# Screening crystals that contain scandium for a chosen density

The target is a density of 3.30 g/cm³, within 0.10 g/cm³, among 12 crystals that contain scandium. Each candidate is calculated separately with LDA in the unnamed code.

The mean atomic mass of each candidate is already known:

| candidate | structure | mean atomic mass (u) |
|---|---|---|
| YSc2Al2N5 | Imm2 | 30.3 |
| LuSc2BiO6 | P4/mmm | 57.0 |
| Sc2CoSn | P4/mmm | 66.9 |
| ScInO3 | P6_3/mmc | 41.6 |
| ScAl3Ga2N6 | C2/m | 29.1 |
| Sc3HfRu8 | R3m | 93.5 |
| ScAlO3 | R-3c | 24.0 |
| Sc3B5N8 | P3m1 | 18.8 |
| ScAlO3 | R3c | 24.0 |
| Y2ScAlN4 | R-3m | 38.2 |
| Sc2AlInN4 | Pmmm | 36.0 |
| ScInO3 | R-3 | 41.6 |

The choice is guided by earlier results for crystals that contain scandium: where the mean atomic mass is higher, the density is mostly higher as well. First comes Sc2CoSn, which gives 6.31 g/cm³. The value is too high, so YSc2Al2N5 is tried next for its lower mean atomic mass of 30.3 u. It gives 4.75 g/cm³. This is above the target. A candidate with a lower mean atomic mass should help, and Sc3B5N8 has one, at 18.8 u. Its result is 3.24 g/cm³. The search therefore ends here with the crystal sought.